Searching among crystals of space group Cmmm for a given mean nearest-neighbour distance

We have 10 crystals of space group Cmmm and want one with a mean nearest-neighbour distance of 1.9541 Å, allowing 0.0100 Å. Calculations with SevenNet-l3i5 in SevenNet 0.13.0 are made for one candidate at a time.

Before any calculation, we already know the mean atomic mass of each candidate, as listed below.

```
candidate  mean atomic mass (u)
ZnCu3F8                      34
Sr4MgZnN4                    50
ZrHfSi2O8                    38
BiSbO4                       66
Ba4SnPbO8                    72
ZrTi2C                       50
CdSnTe2                     122
VCrS4                        39
Ti3GeO8                      29
Ir3RuO8                      67
```

For crystals of space group Cmmm, earlier results suggest that mean atomic mass and mean nearest-neighbour distance mostly rise together. A candidate with a higher mean atomic mass is therefore likely to have a larger mean nearest-neighbour distance, and we choose accordingly.

The search opens with Ba4SnPbO8. Its mean nearest-neighbour distance is 2.2650 Å. The value lies above the target. Moving to a lower mean atomic mass, we calculate Sr4MgZnN4, whose mean atomic mass is 50 u, and get 2.1924 Å. Since we are above the target, we choose a crystal with a lower mean atomic mass. Ti3GeO8, at 29 u, gives 1.9361 Å. A linear estimate from the last two results points to a mean atomic mass of about 30 u. Of those left, ZnCu3F8 is nearest at 34 u. It gives 1.9885 Å. The search stops here without finding the crystal. The rule we followed, together with what we have computed, points to a mean atomic mass between 29 u and 34 u, but no candidate left to try has a value there. Of the crystals examined, Ti3GeO8 came nearest, with 1.9361 Å.